Task: find the biaxial strain in the (0001) plane that gave VMoTeS3 (P3m1) a density of 5.396 g/cm³, to within 0.020 g/cm³. The calculations were done with PBE+D3(BJ) in GPAW. The available settings were -1.2, 0, +1.2 and +2.4 %, and no calculations were made between or beyond them.

The first run, at 0 %, gave 5.620 g/cm³. Given a value that was too high, and given that stretching a crystal usually lowers its density, the search moved to +1.2 %. The calculation returned 5.511 g/cm³. According to a straight line through the two latest points, the target lay near +2.5 %. A run at +2.4 %, as close to this as possible, gave 5.406 g/cm³. The value was within the tolerance of the target, which ended the search.